### Search among crystals that contain sodium for a target formation energy

The question was which of 9 crystals that contain sodium has a formation energy of −1.4489 eV/atom, within 0.1000 eV/atom. We calculated the formation energy for one candidate at a time with PBEsol in GPAW 26.7.0. Earlier calculations had given the mean nearest-neighbour distance for every candidate, as shown in the following table.

```
candidate,mean nearest-neighbour distance (Å)
NaLaTi2O6 (P4/mmm),2.08
Na2InCl3 (P-3m1),2.86
KNa2CrF6 (Fm-3m),2.18
NaLi2Y3S6 (C2/m),2.70
CsNaSe (P4/nmm),2.98
Rb2NaAlF6 (Fm-3m),2.11
KNaNb2Se6 (Pmm2),2.58
NaLaMg4Bi4 (P2/m),2.99
K2NaP (P6_3mc),3.02
```

The choice followed earlier results for crystals that contain sodium, in which a larger mean nearest-neighbour distance was mostly accompanied by a higher formation energy. A first calculation for NaLaMg4Bi4 gave −0.4811 eV/atom. The value was above the target. We moved to a smaller mean nearest-neighbour distance and took NaLi2Y3S6 (2.70 Å), which gave −1.9130 eV/atom. The last two results, on a straight line, pointed to a mean nearest-neighbour distance of about 2.79 Å. Among those left, Na2InCl3 (2.86 Å) was nearest. Its result was −1.4770 eV/atom. The result was within the tolerance, and the search ended with this crystal.